**How we picked a crystal by its minimum direct gap from crystals of space group P4/mmm**

The search ran over 9 crystals of space group P4/mmm, looking for a minimum direct gap of 3.424 eV within 0.100 eV. Candidates were calculated one after another with PBE+U in VASP 6.6.1. We did not relax the structures in these runs. That had been done beforehand with r2SCAN. This was the mean atomic mass we already knew for each candidate:

```
candidate  mean atomic mass (u)
BaTi2PbO6                  53.6
BaSn2PbO6                  67.8
TiPbSO2                    63.8
SrCaZr2O6                  40.6
SrCaSn2O6                  46.1
SrCaHf2O6                  58.1
SrCaTi2O6                  31.9
TiPbSeO2                   73.2
Sr2HfTiO6                  49.8
```

Earlier results for crystals of space group P4/mmm showed that those with a higher mean atomic mass mostly had a smaller minimum direct gap. We used that to guide the choice.

First up was TiPbSeO2. Its minimum direct gap was 0.272 eV.

The value was too low. Next came SrCaZr2O6, a crystal with a lower mean atomic mass (40.6 u), and it gave 3.647 eV.

The linear estimate from the last two results gave a mean atomic mass of about 42.8 u for the target. Nearest among the rest was SrCaSn2O6, at 46.1 u, with a result of 2.596 eV.

We stopped the search without a match. Going by the rule that guided it and what we had already computed, the mean atomic mass had to land between 40.6 u and 46.1 u to reach 3.424 eV. No candidate we hadn't tried yet sat in that window. Of everything we ran, SrCaZr2O6 came closest, with 3.647 eV.